### Finding the pressure that gives Na2PdC2 (P-3m1) a chosen band gap

The aim is a band gap of 0.668 eV for Na2PdC2 (P-3m1), within 0.020 eV, and the setting to vary is the pressure. Each run is an r2SCAN calculation in VASP. Runs are possible at 0, 2.5, 5 and 10 GPa, and at no other settings.

I begin at 0 GPa, which gives 0.990 eV. My first run used a setting at one end of the range, and the value came out too high. That leaves settings on one side only, so I try 2.5 GPa next, which gives 0.974 eV.

The last step went the right way but not far enough, so I go on to 5 GPa. This gives 0.866 eV. If the value changed linearly, the target would be reached at about 9.6 GPa. The closest available setting is 10 GPa. It gives 0.679 eV. That is within the tolerance, so I stop here.